Worked example: a target minimum direct gap among crystals of space group Cm that contain sulfur

Problem: 9 crystals of space group Cm that contain sulfur are candidates for a minimum direct gap of 1.51 eV, within 0.04 eV. We calculate them one by one with vdW-DF-cx in SIESTA. Known beforehand is the mean atomic mass of every candidate:

```
candidate  mean atomic mass (u)
W2SeS3                       90
CdHgS2                       94
Hf2SeS3                      89
Hf3TeSe4S                   112
In4TeSeS2                    91
YBi2SbS6                     82
WMo3S8                       61
CdZnS2                       60
WMoS4                        68
```

Earlier results for crystals of space group Cm that contain sulfur show that a higher mean atomic mass mostly goes with a smaller minimum direct gap. This guides the choice.

1. Calculating CdHgS2 first yields a minimum direct gap of 0.35 eV.
2. To bring the value up, we choose a lower mean atomic mass. CdZnS2 has 60 u and gives 1.54 eV.

This is the one looked for. It agrees with 1.51 eV within the tolerance.